## Identifying a crystal with a given formation energy among crystals that contain titanium

Using PBEsol in VASP 6.6.1, we calculated the formation energy for one candidate at a time in order to find which of 10 crystals that contain titanium reaches −0.6845 eV/atom within 0.0600 eV/atom.

For reference, the previously calculated mean nearest-neighbour distance of each candidate is given in the table.

```
candidate    structure  mean nearest-neighbour distance (Å)
HfTi3N4          P-6m2                                 2.14
TiCo2BiO6           R3                                 1.96
HfTiCu2Ge2        Cmcm                                 2.55
Rb4TiPtBr12      P-3m1                                 2.72
TiNbCo2         P4/mmm                                 2.59
Ti4AlSi3        I4/mmm                                 2.72
Ti3TaCo8           R3m                                 2.44
Ti2Ta3Si2C3        R3m                                 2.25
Ti3Ga         P6_3/mmc                                 2.76
ZrTiPb2O6         I4mm                                 2.05
```

Among crystals that contain titanium, earlier results show that a larger mean nearest-neighbour distance generally goes with a higher formation energy. This trend guided the choice of candidates.

1. For the first candidate, Ti3TaCo8, the calculation gave −0.3263 eV/atom.
2. With the result above the target, the search moved to HfTi3N4, whose mean nearest-neighbour distance is smaller at 2.14 Å, and obtained −1.8422 eV/atom.
3. With the result below the target, the search moved to Ti2Ta3Si2C3, whose mean nearest-neighbour distance is larger at 2.25 Å, and obtained −0.6469 eV/atom.

As the value lies within the tolerance, this is the crystal sought, found after three runs.